Picking one of the crystals that contain germanium by its band gap

Which of these 10 crystals that contain germanium has a band gap of 2.1 eV, within 0.1 eV? To answer that, the candidates were calculated one at a time with PBEsol in VASP. What we did know from the start is the mean atomic mass of each crystal:

```
candidate	structure	mean atomic mass (u)
HfSiGeSnO8	Cmm2	43.83
Ge2C	Imma	52.42
Si3GeSn2	Cm	65.72
CsGeI2Br	Pmm2	107.85
La2MgSi3Ge3	Amm2	67.14
ZnCu2GeS4	Pmn2_1	49.17
BaCaGe2H4O8	I-4	28.42
PtGeF6	R-3m	47.71
V4Ni4Si3Ge	Pm	49.62
Si2Ge3Sn	P3m1	65.46
```

For crystals that contain germanium, earlier results suggest a trend: the mean atomic mass and the band gap tend to move in opposite directions, so those with a higher mean atomic mass mostly have a smaller band gap. This guides which one to pick. The first candidate is ZnCu2GeS4, and its band gap comes out at 0.6 eV. Since the value falls short, the next candidate is BaCaGe2H4O8, whose mean atomic mass of 28.42 u is lower. The result is 4.1 eV. From a linear estimate based on the last two results, a mean atomic mass of about 40.28 u is needed. Among the remaining crystals HfSiGeSnO8, at 43.83 u, is nearest to that. It gives 2.1 eV. That is close enough to 2.1 eV, so the search stops with this crystal.